The goal is a minimum direct gap of 1.36 eV, within 0.01 eV, for Bi3SbTe6 (single layer). The setting to adjust is the biaxial strain in its plane, and each run uses r2SCAN in VASP 6.6.1. Structures were not relaxed with the method used here but earlier, with PBEsol. Runs can only be set up at the following settings: -3, -1.5, 0, +1.5 and +3 %.

The first run, at 0 %, gives 1.33 eV.

Next, to find out which way to move from a value that is too low, we run at +3 %: 1.26 eV.

Next, a linear estimate from the last two runs gives about -1.3 %, so the run is made at -1.5 %. It gives 1.34 eV.

A straight line through the last two runs reaches the target at about -2.6 %. The nearest available setting is -3 %, which gives 1.36 eV.

This meets the target: at -3 % the value is 1.36 eV, close enough to 1.36 eV, after four runs in total.